Calculations with r2SCAN in the unnamed code, one candidate at a time, are used to find which of 15 crystals that contain germanium has an electronic permittivity of 3.456, within 0.200. Before the search, we gather the band gap of each candidate from earlier calculations into a table.

```
candidate              band gap (eV)
GeSnSeS3 (P1)                   2.33
GeSiC2 (P3m1)                   2.65
CdGeO3 (R-3)                    2.31
Si3GeO8 (C2/m)                  4.90
SiGeSn2O8 (I-4m2)               2.52
GeC (zinc blende)               1.90
Ge5SnN8 (Pm)                    2.06
Mg2SiGeO6 (R3)                  5.64
Mg2SiGeN4 (Pc)                  4.06
TaIrGe (half-Heusler)           1.17
Mg2GeSnAsP3 (P1)                1.74
K4GeCS6 (P-62m)                 1.87
TiGeN2O (Cc)                    2.97
TiSi2GeO8 (C2)                  4.96
Hf3GeO8 (P-43m)                 4.90
```

Among crystals that contain germanium, a larger band gap mostly goes with a lower electronic permittivity, according to earlier results. This helps us choose the next candidate.

Starting with SiGeSn2O8, we find an electronic permittivity of 3.823. Since the value is too high, we look for a larger band gap. GeSiC2, at 2.65 eV, gives 7.054. Contrary to the rule of thumb, GeSiC2 takes us further from the target. Other factors besides the band gap must play a role, and we carry on. We are above the target, so we move to Mg2SiGeN4, with a larger band gap of 4.06 eV. Its result is 4.343. The result is above the target. The next candidate should have a larger band gap, so we take Si3GeO8 (4.90 eV) and obtain 3.427. This crystal meets the requirement, and we stop here after four runs.